# A screen of crystals that contain arsenic for a target minimum direct gap

This entry searches 9 crystals that contain arsenic for a minimum direct gap of 0.32 eV. A deviation of 0.06 eV is accepted. Each candidate is calculated in turn with r2SCAN in VASP. The structures used here come from an earlier relaxation with PBEsol.

The candidates and their known mean atomic masses are listed below.

```
candidate    structure  mean atomic mass (u)
Ga4InAs5           R3m                    77
AlGa3As2P2         R3m                    56
Al5Sb3AsP          R3m                    61
Al3In3As2P4         Cm                    58
Al5SbAs4           R3m                    56
MgSiAs2         Pna2_1                    51
AlGa3As2P2       P-4m2                    56
AlIn3Sb2As2         Pm                    96
Al5AsP4            R3m                    33
```

The choice of candidate follows a rule for crystals that contain arsenic. In earlier results, a higher mean atomic mass mostly came with a smaller minimum direct gap.

The search starts with Al5Sb3AsP. The result is 0.74 eV. This is above the target. The next candidate should have a higher mean atomic mass. The choice is Ga4InAs5 (77 u), which gives 0.44 eV. The value is too high. The search moves to a higher mean atomic mass. For AlIn3Sb2As2, with 96 u, the result is 0.33 eV. The calculation for AlIn3Sb2As2 gives 0.33 eV. That meets the target of 0.32 eV. The search took three runs.